Among 9 crystals of three elements, one with a transverse speed of sound of 2.33 km/s (tolerance 0.06 km/s) is sought. Candidates are calculated one by one using PBEsol in VASP.

The candidates and their mean nearest-neighbour distances, as obtained in earlier calculations, are listed here.

```
candidate  structure  mean nearest-neighbour distance (Å)
BaIr2P2       I4/mmm                                 2.55
MgHg3Te4       P-43m                                 2.81
Zn4TeSe3       Pm-3m                                 2.69
InAgPt2       P4/mmm                                 2.82
Sr6SnO8        Fm-3m                                 2.35
LuCu2Si2      I4/mmm                                 2.45
Zr3TiN4        Pm-3m                                 2.24
LiAl2Ir      Heusler                                 2.60
SrAl2Si2       P-3m1                                 2.64
```

The choice of candidates follows a trend seen earlier for crystals of three elements. Where the mean nearest-neighbour distance is larger, the transverse speed of sound is mostly lower.

First candidate: LuCu2Si2. Calculated transverse speed of sound: 3.06 km/s.

Above target. The next candidate, LiAl2Ir, has a larger mean nearest-neighbour distance of 2.60 Å and returns 2.96 km/s.

The result is too high. Zn4TeSe3, with a larger mean nearest-neighbour distance (2.69 Å), follows and gives 2.29 km/s.

This crystal meets the target, and no further candidates need to be checked.